For SiGe (P3m1), the volume per atom depends on the biaxial strain in the (0001) plane. The aim is to find the setting that gives 22.0 Å³ within a tolerance of 0.1 Å³, and r2SCAN calculations in GPAW are used for this. It is assumed that runs are possible at 0, +1.5, +3 and +4.5 % and at no other settings.

The search is begun at 0 %, where 21.5 Å³ is found. The next setting is fixed by the observation that stretching a crystal usually gives it more volume. As the present value is too low, the run is made at +1.5 %. It gives 22.0 Å³. The target of 22.0 Å³ is thus met within the tolerance, and the search is complete after two runs.